The task is to find a volume per atom of 16.2 Å³, within 0.8 Å³, among 8 crystals of two elements. Candidates are calculated one at a time using WC in SIESTA. We start from the mean atomic mass of each candidate, already available and shown below.

\begin{tabular}{lr}
\hline
candidate & mean atomic mass (u) \\
\hline
CoRu5 (P-3m1) & 94 \\
PdGe (Pnma) & 90 \\
FeCo (Cmme) & 57 \\
B6P (R-3m) & 14 \\
TiMo (R-3m) & 72 \\
CsBr (CsCl type) & 106 \\
LaBr3 (P6\_3/m) & 95 \\
HgSe (zinc blende) & 140 \\
\hline
\end{tabular}

The choice is guided by earlier results for crystals of two elements: where the mean atomic mass is higher, the volume per atom is mostly larger as well. Starting with LaBr3, we obtain 30.4 Å³. This is too high, so the next candidate has a lower mean atomic mass: FeCo, with 57 u. It gives 11.0 Å³. The straight line through the last two results reaches the target at a mean atomic mass of about 67 u. Next is TiMo, whose mean atomic mass of 72 u is nearest, and the result is 15.8 Å³. This crystal falls within the tolerance and is therefore the match. The search took three runs.